We sought which of 13 crystals that contain selenium has an isotopically pure lattice thermal conductivity at 300 K of 6.0 W/(m K), within 0.4 W/(m K), calculating the isotopically pure lattice thermal conductivity at 300 K one candidate at a time with PBEsol in the unnamed plane-wave code.

The Debye temperature of each candidate is known from earlier calculations and is listed in the following table.

```
candidate,structure,elastic Debye temperature (K)
MgPb2SeS2,P-3m1,246
GaCuHg2Se4,I-4,196
Zn5Te2Se2S,R3m,259
Ba3SeS2,P-3m1,238
Hg4Te2SeS,P3m1,140
InCuSe2,P-4m2,228
MgAg2SnSe4,I-42m,175
Mg2Zn3SeS4,I-4m2,315
Cd5Se4S,R3m,189
Mg2CdSeS2,Cmc2_1,253
MgCdSeS,Pmm2,228
MgZn3Se4,P3m1,257
BeCd5Te4Se2,P3m1,177
```

The choice among the candidates is guided by earlier results for crystals that contain selenium, in which a higher Debye temperature mostly came with a higher isotopically pure lattice thermal conductivity at 300 K. Calculated first, Hg4Te2SeS has an isotopically pure lattice thermal conductivity at 300 K of 0.5 W/(m K). The value lies below the target, and the next candidate, GaCuHg2Se4, has a higher Debye temperature of 196 K. It yields 1.6 W/(m K). As the result is too low, MgPb2SeS2 was taken next because of its higher Debye temperature, 246 K, and it gives 1.1 W/(m K). For MgPb2SeS2, the result moved away from the target rather than toward it, indicating that more than the Debye temperature is at play. With the result below the target, we turned to Mg2Zn3SeS4, whose Debye temperature of 315 K is higher, and found 12.2 W/(m K). A linear estimate from the last two results places the target near a Debye temperature of 276 K. The closest remaining candidate is Zn5Te2Se2S, with 259 K. It gives 8.9 W/(m K). The value lies above the target, and the next candidate, Mg2CdSeS2, has a lower Debye temperature of 253 K. It yields 6.0 W/(m K). Since this lies within the tolerance, this crystal is the one that was looked for, and six runs were needed in all.